Finding the biaxial strain in the (0001) plane at which HfTiTe2Se2 (P3m1) reaches a target volume per atom

For HfTiTe2Se2 (P3m1), which biaxial strain in the (0001) plane brings the volume per atom to 26.163 Å³? We accept a result within 0.030 Å³. Calculations are done with rev-vdW-DF2, using CP2K. The setting is limited to a fixed set. It can take -1.5, -1, -0.5 and 0 %, and nothing in between.

We start at 0 %. The result is 26.520 Å³. We try -1 % next, because the value is too high and stretching a crystal usually gives it more volume. The run gives 26.150 Å³. This is within the tolerance. The search ends after two runs. To hit 26.163 Å³ exactly, the setting would be about -0.965 %. This is an interpolation between the runs.